Adjusting the pressure to set the volume per atom of TiVMoN3 (Imm2)

At which pressure does the volume per atom of TiVMoN3 (Imm2) reach 9.31 Å³, within 0.01 Å³? We answer this with a series of MACE-MPA-0 calculations in MACE 0.3.16. Only the settings 0, 3, 6 and 9 GPa were available for the calculations, and any answer must be drawn from them.

At 0 GPa, the initial run gives 9.41 Å³.

The value so far was too high. Because pressure lowers the volume per atom, the next run used 3 GPa, which gave 9.31 Å³. That is close enough to the target of 9.31 Å³, and the search is complete after two runs.